## The change in volume per atom of point defects in crystals that contain oxygen: a screening study

Calculations with SevenNet-l3i5 in SevenNet are made one candidate at a time to find which of 11 point defects in crystals that contain oxygen has a change in volume per atom of 21.6 %, within 0.2 %.

Previously calculated values of distance to the site's neighbours are as follows.

<table>
<tr><th>candidate</th><th>crystal structure</th><th>defect</th><th>mean distance to neighbours (Å)</th></tr>
<tr><td>Zr2TiSiO8</td><td>I-4m2</td><td>Sb-doped, cell of 48 atoms</td><td>1.92</td></tr>
<tr><td>ZnAl2O4</td><td>spinel</td><td>As-doped, cell of 56 atoms</td><td>2.13</td></tr>
<tr><td>Al2CuO4</td><td>spinel</td><td>Ag-doped, cell of 28 atoms</td><td>2.11</td></tr>
<tr><td>ZnCO3</td><td>R-3c</td><td>Sb-doped, cell of 40 atoms</td><td>2.30</td></tr>
<tr><td>TiSiO4</td><td>C2</td><td>B-doped, cell of 36 atoms</td><td>1.46</td></tr>
<tr><td>Zn3Al2SnO8</td><td>Cm</td><td>Ga-doped, cell of 28 atoms</td><td>1.96</td></tr>
<tr><td>HfO2</td><td>P2_1/c</td><td>P-doped, cell of 24 atoms</td><td>2.46</td></tr>
<tr><td>SiGe3O8</td><td>Immm</td><td>11.1% B</td><td>1.98</td></tr>
<tr><td>GeO2</td><td>P3_221</td><td>11.1% Al</td><td>1.76</td></tr>
<tr><td>ScInO3</td><td>R-3</td><td>16.7% Cl</td><td>2.87</td></tr>
<tr><td>Ba2TaFeO6</td><td>P4/mmm</td><td>4.17% N</td><td>1.92</td></tr>
</table>

In earlier results for point defects in crystals that contain oxygen, the change in volume per atom is mostly larger when the distance to the site's neighbours is larger. This relation is used to select the next candidate.

The calculation for P-doped HfO2, chosen first, gives a change in volume per atom of 1.9 %.

This is below the target, so the next candidate has a larger distance to the site's neighbours: ScInO3 with 16.7% Cl, with a distance to the site's neighbours of 2.87 Å. It gives 21.5 %.

The result agrees with the target of 21.6 % within the tolerance. The search ends with this crystal.